SiO2 (P3_221): reaching a set density by adjusting biaxial strain in the (11-20) plane

The aim of this search is the biaxial strain in the (11-20) plane that brings the density of SiO2 (P3_221) to 2.57 g/cm³ within 0.01 g/cm³. All runs use PBEsol in VASP. For this question I am limited to the settings -1.5, -0.75, 0, +0.75 and +1.5 %, and I cannot place runs between them.

At -0.75 % I get 2.61 g/cm³. The value so far was too high. Since stretching a crystal usually lowers its density, I moved to +0.75 %, on the side this points to, and obtained 2.54 g/cm³. On a linear estimate through the last two runs, the target lies at about +0.11 %. I used 0 %, the nearest available, and obtained 2.58 g/cm³. That is close enough to the target of 2.57 g/cm³, and the search ends here.